This part records a search among 10 crystals of two elements for a degree of spin polarisation near the Fermi level of 22.7 %, within 3.0 %. Each candidate was calculated on its own with PBE in ABINIT 10.8.3. Before these calculations, the crystal structures were relaxed with PBEsol. The mean atomic mass of each candidate was already known. I list it below.

| candidate | mean atomic mass (u) |
|---|---|
| FeSi (rock salt) | 42 |
| Ti3Zn5 (P4/mmm) | 59 |
| HfCo (CsCl type) | 119 |
| CoSi (CsCl type) | 44 |
| MnZn (CsCl type) | 60 |
| Ti3Ag5 (P4/mmm) | 85 |
| CuRh (CsCl type) | 83 |
| FeSi (zinc blende) | 42 |
| TiCu (CsCl type) | 56 |
| CrN (rock salt) | 33 |

I chose candidates using a trend from earlier results for crystals of two elements. Within this group, a higher mean atomic mass is mostly accompanied by a lower degree of spin polarisation near the Fermi level.

I calculated FeSi (rock salt) first. The result was 61.7 %.

The value lies above the target, so I went on to CuRh, whose mean atomic mass is higher (83 u). It gave 23.2 %.

Since this result is within the tolerance, I stopped here. This is the crystal the search was for.